## Target substitution energy among germanium-doped crystals

Which of 11 germanium-doped crystals has a substitution energy of 1.063 eV, within 0.200 eV? I calculate the substitution energy with MACE-MPA-0 in MACE, one candidate at a time.

From earlier calculations, I already have the distance to the site's neighbours for every candidate:

| candidate | crystal structure | defect | mean distance to neighbours (Å) |
|---|---|---|---|
| AlGaAsP | R3m | Ge-doped, cell of 28 atoms | 2.44 |
| Na3BN2 | P2_1/c | Ge-doped, cell of 24 atoms | 1.80 |
| YScAl4N6 | Cm | Ge-doped, cell of 36 atoms | 2.38 |
| Ga4AsP3 | R3m | Ge-doped, cell of 32 atoms | 2.41 |
| AlGa3Sb4 | P3m1 | Ge-doped, cell of 32 atoms | 2.50 |
| ZrO2 | P2_1/c | Ge-doped, cell of 24 atoms | 2.36 |
| MgAl2S4 | Pnma | Ge-doped, cell of 28 atoms | 2.27 |
| TaNbWSi6 | P2 | Ge-doped, cell of 36 atoms | 2.84 |
| GaIn2Te2Se | P3m1 | Ge-doped, cell of 24 atoms | 2.97 |
| BaCaSb4 | Pm | Ge-doped, cell of 24 atoms | 2.82 |
| GaInSb2 | R3m | Ge-doped, cell of 32 atoms | 2.72 |

In earlier results for germanium-doped crystals, the substitution energy mostly falls as the distance to the site's neighbours rises, so a larger distance to the site's neighbours points to a lower substitution energy. I picked candidates on that basis.

For Ge-doped TaNbWSi6, the first candidate, I get 0.581 eV.

To bring the value up, I pick Ge-doped BaCaSb4, with a smaller distance to the site's neighbours (2.82 Å), and get 0.225 eV.

The result for Ge-doped BaCaSb4 moved away from the target, against the rule of thumb, so the distance to the site's neighbours is not all that counts. I continue the search. Since the value is below the target, I choose Ge-doped GaInSb2, whose distance to the site's neighbours is smaller at 2.72 Å. Its result is 0.718 eV.

That is too low, so I take a crystal with a smaller distance to the site's neighbours next: Ge-doped AlGaAsP, with 2.44 Å. It gives 1.075 eV.

This crystal meets the target of 1.063 eV, which ends the search.